## Matching a density within crystals that contain hydrogen

Among 8 crystals that contain hydrogen, one with a density of 1.51 g/cm³ (tolerance 0.08 g/cm³) is wanted. Candidates are calculated singly with PBEsol+D3(BJ) in VASP.

The candidates and their known mean atomic masses are listed here.

<table>
<tr><th>candidate</th><th>structure</th><th>mean atomic mass (u)</th></tr>
<tr><td>KCdHCO3</td><td>P-6m2</td><td>30.36</td></tr>
<tr><td>LiHO</td><td>P4/nmm</td><td>7.98</td></tr>
<tr><td>NaAlH4</td><td>I4_1/a</td><td>9.00</td></tr>
<tr><td>MgAl2H8</td><td>P-3m1</td><td>7.85</td></tr>
<tr><td>NaHS</td><td>Pbcm</td><td>18.69</td></tr>
<tr><td>SrAlSiH</td><td>P3m1</td><td>35.92</td></tr>
<tr><td>NaHS</td><td>P2_1/m</td><td>18.69</td></tr>
<tr><td>NaHS</td><td>R3m</td><td>18.69</td></tr>
</table>

Earlier results for crystals that contain hydrogen show that those with a higher mean atomic mass mostly have a higher density. This guides the choice of the next candidate.

1. Starting with NaHS (Pbcm), we obtain a density of 2.01 g/cm³.
2. Since the value is too high, we choose NaAlH4, whose mean atomic mass is lower at 9.00 u. The result is 1.46 g/cm³.

This crystal matches the target of 1.51 g/cm³, and the search ends after two runs.